## Matching a target shear modulus within a set of crystals that contain palladium

Which of 14 crystals that contain palladium has a shear modulus of 17 GPa, within 2 GPa? We calculate the shear modulus with PBE in the unnamed plane-wave code, one candidate at a time. Here is the volume per atom for each candidate, taken from earlier calculations.

\begin{tabular}{lrr}
\hline
candidate & structure & volume per atom (Å³) \\
\hline
Au3Pd & Cu3Au type & 17.24 \\
CuAgPd2 & C2/m & 15.11 \\
PdSe2 & Pa-3 & 20.52 \\
Pd2Si & I4/mmm & 15.68 \\
Pd4Pt2Si2Ge & Amm2 & 15.03 \\
Cu3Pd & Cu3Au type & 12.87 \\
FePd3 & Pmmm & 14.69 \\
PdPtSiGe & Pmc2\_1 & 16.03 \\
CsKPdBr4 & Pmmm & 40.43 \\
PdPt5Si3 & C2 & 15.77 \\
CaPd5 & P6/mmm & 18.41 \\
In2CuAg4Pd & Pmm2 & 17.74 \\
Ni3PdSi4 & P2\_1/m & 12.96 \\
AuPd & P4/mmm & 16.58 \\
\hline
\end{tabular}

Earlier results for crystals that contain palladium show that a larger volume per atom mostly goes with a lower shear modulus. This guides the choice. We start with Au3Pd. The result is 23 GPa. This is too high. So the next crystal should have a larger volume per atom. We take PdSe2, with volume per atom 20.52 Å³. It gives 17 GPa. So the search ends with this crystal, close enough to 17 GPa.